**Screening crystals with the cubic perovskite structure for a target elastic constant C12**

Among 9 crystals with the cubic perovskite structure, we seek one whose elastic constant C12 equals 71.1 GPa within 3.0 GPa, evaluating the candidates one after another with PET-MAD-S 1.6 in UPET 0.3.1.

The volume per atom of each candidate is known from earlier calculations and is listed in the following table.

| candidate | volume per atom (Å³) |
|---|---|
| BaSnO3 | 14.094 |
| KBaF3 | 20.194 |
| CaTiO3 | 11.418 |
| NaMoSe3 | 24.812 |
| CsCdCl3 | 29.021 |
| BaNaF3 | 14.837 |
| SrZrO3 | 14.227 |
| CsSnF3 | 21.132 |
| AgHgH3 | 11.596 |

The choice of candidates was guided by earlier results for crystals with the cubic perovskite structure, in which a larger volume per atom mostly came with a lower elastic constant C12. We begin with CaTiO3, which gives 101.3 GPa. This is too high, so a crystal with a larger volume per atom comes next: SrZrO3, whose volume per atom is 14.227 Å³. It gives 71.3 GPa. Its value matches the target of 71.1 GPa within the tolerance, so this crystal is the one the search was looking for.